Tuning the density of Al2CoIr (P4/mmm) by strain along [110] under uniaxial stress

For Al2CoIr (P4/mmm), we need the strain along [110] under uniaxial stress at which its density comes to 10.191 g/cm³ within 0.010 g/cm³. We find it with PBEsol runs in VASP. Runs can only be done at -2, -1, 0, +1 and +2 %.

Starting at 0 %, the calculation yields 10.246 g/cm³. So far the result is too high. Given that stretching a crystal usually lowers its density, +1 % is the natural next step, and it gives 10.192 g/cm³. The target of 10.191 g/cm³ is thus met within the tolerance after two runs.